### A target minimum direct gap among crystals that contain zinc

Among 11 crystals that contain zinc, we look for one with a minimum direct gap of 1.37 eV within 0.06 eV, calculating the minimum direct gap with PBE in GPAW for one candidate at a time. The calculations start from crystal structures relaxed with PBEsol.

The mean atomic mass of each candidate is already known and appears in the following table.

```
candidate    structure  mean atomic mass (u)
ZnHgSeS            R3m                  94.3
ZnBeSe2           P3m1                  58.1
ZnGeO3             R3c                  37.2
CaZnTeSe           R3m                  78.0
ZnBeSe2            R3m                  58.1
MgZnSe2             Cm                  61.9
ZnHgSnSe2S2         C2                  86.7
Zn3TeO6             R3                  42.0
ZnAl2Te2Se2         C2                  76.1
Mg2ZnO3         I4/mmm                  27.0
ZnSiP2           I-42d                  38.9
```

The choice follows a trend from earlier results for crystals that contain zinc: where the mean atomic mass is higher, the minimum direct gap is mostly smaller. We begin with MgZnSe2, which gives 1.88 eV. The result is too high. A higher mean atomic mass points to ZnAl2Te2Se2, with 76.1 u, and the calculation gives 1.50 eV. Drawing a straight line through the two latest results, we expect the target at a mean atomic mass of about 81.0 u. We take CaZnTeSe, at 78.0 u the closest left, and obtain 1.34 eV. The result matches the target within the tolerance, which identifies this crystal as the one sought.